At what shear strain between [100] and [001] does the minimum direct gap of SiO2 (I-42d) come to 5.91 eV, within a tolerance of 0.01 eV? Calculations with SG4 in VASP 6.6.1 are used to find out. For this question the available runs cover 0, +2.25, +4.5 and +6.75 % only.

At 0 %, the starting point, the calculation yields 5.95 eV.
Too high at the extreme setting, so the next run moves inward. At +2.25 % the result is 5.94 eV.
Still short of the target after a step in the right direction, the next run goes on to +6.75 % and gives 5.86 eV.
Taking a straight line through the previous two runs, the target falls at about +3.9 %, and the closest setting that can be used, +4.5 %, produces 5.91 eV.
This result lies within the tolerance, and the search ends.